### Searching crystals of space group Pm that contain nitrogen for a target minimum direct gap

Task: find which of 14 crystals of space group Pm that contain nitrogen has a minimum direct gap of 4.249 eV within 0.100 eV, calculating the minimum direct gap with PBE in Quantum ESPRESSO for one candidate at a time. Before these calculations, the structures were relaxed using PBEsol. Already available for all candidates is the mean atomic mass:

| candidate | mean atomic mass (u) |
|---|---|
| Si2GeSn3N8 | 42.6 |
| GaAl3N4 | 25.8 |
| SiGe5N8 | 35.9 |
| YInN2 | 57.9 |
| Si3Ge2SnN8 | 32.9 |
| Si2GeN4 | 26.4 |
| La8Se3S3N4 | 83.4 |
| Si5GeN8 | 23.2 |
| GaInN2 | 53.1 |
| ScAlN2 | 25.0 |
| Sc2GaN3 | 33.6 |
| InAlN2 | 42.5 |
| ScInN2 | 46.9 |
| V3Ga3N8 | 33.9 |

Earlier results for crystals of space group Pm that contain nitrogen show that those with a higher mean atomic mass mostly have a smaller minimum direct gap. This guides the choice. For ScAlN2, tried first, the minimum direct gap comes out at 0.768 eV. Too low, hence Si5GeN8, with mean atomic mass 23.2 u, which is lower. It gives 4.254 eV. This crystal is therefore the answer, found after two runs.